The question addressed here is what biaxial strain in the (11-20) plane gives Al3SbAs2 (P3m1) a volume per atom of 24.67 Å³, to within 0.07 Å³. Each step is a calculation with PBE, carried out in GPAW 26.7.0. The available settings are limited to -4.5, -3, -1.5 and 0 %.

At 0 %, the starting point, the result is 25.66 Å³.

It is known that stretching a crystal usually gives it more volume. As the value at this point was too high, -3 % was chosen next and returned 24.64 Å³.

The result falls within the tolerance, which completes the search.

By interpolation, the value of exactly 24.67 Å³ corresponds to roughly -2.91 %.